Which of the crystals of space group Fm-3m had the formation energy we wanted

Here the task was to find, among 9 crystals of space group Fm-3m, a crystal with a formation energy of −1.291 eV/atom (tolerance 0.070 eV/atom). We worked through them one by one with PBEsol calculations in VASP.

The table below gave the mean atomic mass of each candidate, known before the search started.

```
candidate  mean atomic mass (u)
ScTaPb2S6                    83
FePb2TeO6                    69
KW3                         148
Rb2SeBr6                     81
Rb2SiF6                      35
Ba2TaBiO6                    76
Ca2AlBiO6                    41
Sr2CrSnO6                    44
HfNbCl6                      61
```

Earlier work on crystals of space group Fm-3m had shown that a higher mean atomic mass mostly meant a higher formation energy, so we chose accordingly. Our first calculation was for Ca2AlBiO6 and gave a formation energy of −2.264 eV/atom. To bring the value up, the next pick had a higher mean atomic mass. It was HfNbCl6, whose mean atomic mass was 61 u, and the result was −1.362 eV/atom. A straight line through the last two results put the target at a mean atomic mass of about 63 u. Of the crystals left, FePb2TeO6 came nearest, with 69 u, and it gave −1.148 eV/atom. Here is how this one ended. We were aiming for −1.291 eV/atom, and by then the results and the search rule had narrowed the mean atomic mass to the range from 61 u to 69 u. None of the candidates still untried fell inside it, so the search stopped. The closest value came from HfNbCl6, with −1.362 eV/atom.